At what biaxial strain in the (0001) plane does the mean nearest-neighbour distance of TiNb3C2N2 (P3m1) reach 2.238 Å, within 0.001 Å? Calculations with PET-OMat-S in UPET answer this. Only a limited set of settings is available. It consists of -0.5, 0, +0.5 and +1 %.

Run one is at 0 %. It yields 2.229 Å. Our value is too low. Because stretching a crystal usually moves its atoms apart, the search moves toward +0.5 %. That run gives 2.234 Å. Next comes a linear estimate. The last two runs point to about +0.90 %. At +1 %, the closest setting, the result is 2.238 Å. This is within the tolerance. The search ends.